Among 9 crystals that contain calcium, a crystal with a maximum zone-centre phonon frequency without LO shift of 160 cm⁻¹ within 20 cm⁻¹ is sought. The candidates are calculated one after another with SevenNet-0 in SevenNet.

The following table lists the candidates together with their mean nearest-neighbour distance, taken from earlier calculations.

```json
[
  {"candidate": "BaCa3O", "structure": "Pm-3m", "mean nearest-neighbour distance (Å)": 2.85},
  {"candidate": "Ca2ZrTaO6", "structure": "P4/mmm", "mean nearest-neighbour distance (Å)": 2.19},
  {"candidate": "CaRuO3", "structure": "Cmcm", "mean nearest-neighbour distance (Å)": 2.09},
  {"candidate": "SrCaFe2Bi4", "structure": "P4mm", "mean nearest-neighbour distance (Å)": 2.99},
  {"candidate": "Ba3CaMg2B3O9F3", "structure": "R3", "mean nearest-neighbour distance (Å)": 1.78},
  {"candidate": "Ca2HfRuO6", "structure": "C2/m", "mean nearest-neighbour distance (Å)": 2.09},
  {"candidate": "Ca2PdCl2O2", "structure": "I4/mmm", "mean nearest-neighbour distance (Å)": 2.41},
  {"candidate": "BaCaRu2O6", "structure": "P4/mmm", "mean nearest-neighbour distance (Å)": 2.14},
  {"candidate": "CaMgAsI", "structure": "Pmm2", "mean nearest-neighbour distance (Å)": 2.74}
]
```

Among crystals that contain calcium, a larger mean nearest-neighbour distance has been found in earlier results to go mostly with a lower maximum zone-centre phonon frequency without LO shift, and the selection was guided accordingly.

1. Calculation of CaMgAsI as the first candidate yields 274 cm⁻¹.
2. The value is too high, and BaCa3O, having a larger mean nearest-neighbour distance of 2.85 Å, is therefore examined. It gives 182 cm⁻¹.
3. A linear estimate from the two most recent results suggests a mean nearest-neighbour distance of roughly 2.88 Å. The closest candidate left is SrCaFe2Bi4, at 2.99 Å, which yields 173 cm⁻¹.

This crystal meets the target within the tolerance and is thus the one being looked for.